# InP (zinc blende): maximum zone-centre vibration frequency against share of P replaced by As

Aim: find the share of P replaced by As at which InP (zinc blende) has a maximum zone-centre vibration frequency of 315.15 cm⁻¹, within 3.00 cm⁻¹. Method: r2SCAN, run in the unnamed code. Calculations are limited to 0, 25, 50, 75 and 100 %.

The search begins at 100 %, which gives 210.94 cm⁻¹. The first run used the setting at one end of the range, and its value was too low. Only settings on one side remain, so 75 % is next. It gives 297.75 cm⁻¹. Still short of the target, so the search continues in the same direction to 50 %, giving 308.53 cm⁻¹. The last two runs, joined by a straight line, point to about 35 %. The run is made at 25 %, the nearest setting, and gives 315.24 cm⁻¹. The result is within the tolerance. The search is complete after four runs.